## Matching a prescribed minimum direct gap within a set of crystals of two elements

Aim: a crystal among 10 crystals of two elements with a minimum direct gap of 3.09 eV, within 0.10 eV. Method: HISS in the unnamed code, one candidate at a time. Before these calculations, I had relaxed the crystal structures with r2SCAN+rVV10. For every candidate I already have the mean atomic mass:

```
candidate,mean atomic mass (u)
PbO (P4/nmm),111.6
Te2C (Pa-3),89.1
CS2 (rutile),25.4
CS2 (Pa-3),25.4
PbSe (P4/nmm),143.1
Se2C (Pa-3),56.7
NiO2 (CdI2 type),30.2
SnO (Pmn2_1),67.4
MoO3 (P2_1/m),36.0
PbO (P6_3mc),111.6
```

Guide for the search: among crystals of two elements, earlier results show that a higher mean atomic mass mostly comes with a smaller minimum direct gap. The first candidate is PbSe, which gives 1.19 eV. With the result below the target, I go to a lower mean atomic mass and calculate SnO (67.4 u). It gives 3.10 eV. The result is close enough to 3.09 eV, so this crystal is my answer.